Finding the uniaxial strain along x that gives SnSe2 (CdI2 type) a target pressure

The question addressed here is what uniaxial strain along x gives SnSe2 (CdI2 type) a pressure of −0.6 GPa, to within 0.1 GPa. Each step is a calculation with PBEsol, carried out in the unnamed code. The available settings are limited to -3, -2.5, -2, -1.5, -1, -0.5, +0.5, +1, +1.5, +2, +2.5 and +3 %.

Starting at −3 %, the value obtained is 1.9 GPa.

The current value is too high, and stretching a crystal lowers the pressure in it. The search therefore continued with −2.5 %, which produced 1.6 GPa.

Drawing a straight line through the last two results puts the target near +1.17 %. At +1 %, the nearest setting available, the value is −0.6 GPa.

This is within the tolerance of the target, so the search ends here.